This section looks for a minimum direct gap of 1.273 eV among 8 crystals that contain silicon, with a tolerance of 0.100 eV. Calculations use PW91 in GPAW and are done one by one. All structures had first been relaxed using PBEsol.

For each candidate, the mean atomic mass is known in advance. The values are:

| candidate | mean atomic mass (u) |
|---|---|
| SiO2 (P3_221) | 20.0 |
| TiSi3O8 (Cmmm) | 21.7 |
| Ge2SiN4 (P2_1/m) | 32.8 |
| SiGeSnSe6 (P2) | 77.0 |
| LuScSi2O7 (C2) | 35.3 |
| In8SiGeO16 (P-1) | 49.0 |
| Al2SiGeO7 (Cm) | 24.2 |
| HfTi2SiO8 (Pmm2) | 35.9 |

Among crystals that contain silicon, earlier results link a higher mean atomic mass to a smaller minimum direct gap in most cases. We use this to choose.

The search begins with HfTi2SiO8. The calculated minimum direct gap is 2.065 eV. This is too high. A crystal with a higher mean atomic mass is next: In8SiGeO16, with 49.0 u. It gives 1.237 eV. That is within the tolerance, so this crystal is the one sought. The search took two runs.